## Worked example: which of the crystals of space group Amm2 has the wanted formation energy

We are given 11 crystals of space group Amm2. We look for one whose formation energy equals -0.89 eV/atom to within 0.06 eV/atom. Each candidate is calculated separately with AM05 in SIESTA.

Earlier calculations give the volume per atom of each candidate. The table below lists these values.

| candidate | volume per atom (Å³) |
|---|---|
| TaNbN2 | 10.479 |
| BaSrTi2O6 | 12.350 |
| Al4AsP3 | 21.335 |
| ZnCd3Te2Se2 | 29.550 |
| TiInBi2O6 | 14.572 |
| NbSn2BiO6 | 17.021 |
| ZrHf3N2 | 15.258 |
| In4AsP3 | 26.662 |
| Si22SnC | 19.677 |
| Mg4GaInAg2S8 | 23.078 |
| Ga4AsP3 | 21.160 |

We can use a trend found in earlier results for crystals of space group Amm2. In these crystals, the formation energy is mostly higher where the volume per atom is larger. That guides our choice.

First we take In4AsP3. Its formation energy is -0.22 eV/atom. We are above the target. We therefore move to a smaller volume per atom. The candidate Mg4GaInAg2S8 has 23.078 Å³ and gives -0.90 eV/atom. This is within the tolerance. So this crystal is the one we were looking for.